At what biaxial strain in the (001) plane does the volume per atom of TaNb3O8 (Pmmm) reach 12.355 Å³, to within 0.010 Å³? We answer this with calculations using MACE-MPA-0 in MACE. In this exercise the calculations can be carried out only at the settings 0, +0.5, +1 and +1.5 %, so the answer must be chosen from among these values.

Our first run is made at 0 %, and it gives 12.192 Å³. So far the value is too low. Since stretching a crystal usually gives it more volume, the next setting should lie on the side that corrects this, and we therefore try +0.5 %, which gives 12.274 Å³. A straight line through the last two runs reaches the target at about +0.99 %. The nearest available setting is +1 %, and it gives 12.353 Å³. The result is within the tolerance of the target, so we stop here, having made three runs.

For reference, every run from this exercise is collected in the following table in the order it was carried out.

\begin{tabular}{lr}
\hline
strain (\%) & volume per atom (Å³) \\
\hline
0 & 12.192 \\
0.5 & 12.274 \\
1 & 12.353 \\
\hline
\end{tabular}